For BeO (wurtzite), which share of Be replaced by Mg brings the lattice parameter c to 4.760 Å, give or take 0.040 Å? We find out by running MACE-MPA-0 in MACE. Keep in mind that the runs are limited to 0, 25, 50, 75 and 100 %.

At 0 %, the first result is 4.432 Å. We started at the edge of the range and landed too low. From here the search can only go one way, so we try 50 %. This gives 4.749 Å. That meets the target, so we stop after two runs.